Selecting among crystals of space group P-6m2 that contain antimony by density

The aim here is to find which of 13 crystals of space group P-6m2 that contain antimony has a density of 5.325 g/cm³ within 0.200 g/cm³, calculating the density with PBE in VASP 6.6.1 for one candidate at a time. The following table gives the known mean atomic mass of each candidate.

<table>
<tr><th>candidate</th><th>mean atomic mass (u)</th></tr>
<tr><td>AlIn2Sb3</td><td>103.7</td></tr>
<tr><td>SbTe2O</td><td>98.2</td></tr>
<tr><td>Sc5SbSe2</td><td>63.1</td></tr>
<tr><td>La2SbAs3</td><td>104.1</td></tr>
<tr><td>CuSbSe4</td><td>83.5</td></tr>
<tr><td>ScSbTe4</td><td>112.9</td></tr>
<tr><td>ErSc2Sb3</td><td>103.7</td></tr>
<tr><td>Al3B2Sb</td><td>37.4</td></tr>
<tr><td>Si3Sb2Te</td><td>75.9</td></tr>
<tr><td>ScAlSbP3</td><td>47.8</td></tr>
<tr><td>Li7Sb</td><td>21.3</td></tr>
<tr><td>Al2Ga3Sb3</td><td>78.6</td></tr>
<tr><td>GeSb3O2</td><td>78.3</td></tr>
</table>

The choice of candidates was guided by a trend seen earlier for crystals of space group P-6m2 that contain antimony: where the mean atomic mass is higher, the density is mostly higher as well.

Starting with AlIn2Sb3, the calculation yields 6.512 g/cm³. Since the result lies above the target, the next candidate has a lower mean atomic mass. It is CuSbSe4, at 83.5 u, and it gives 6.012 g/cm³. A linear estimate based on the last two results suggests a mean atomic mass of about 55.7 u. The nearest remaining candidate is Sc5SbSe2, at 63.1 u, with a result of 2.421 g/cm³. A straight line through the last two results puts the target at a mean atomic mass of about 79.6 u. Of the candidates left, Al2Ga3Sb3 comes nearest, at 78.6 u, and it gives 5.412 g/cm³. At 5.412 g/cm³, the result for Al2Ga3Sb3 meets the target of 5.325 g/cm³, which ends the search after four runs.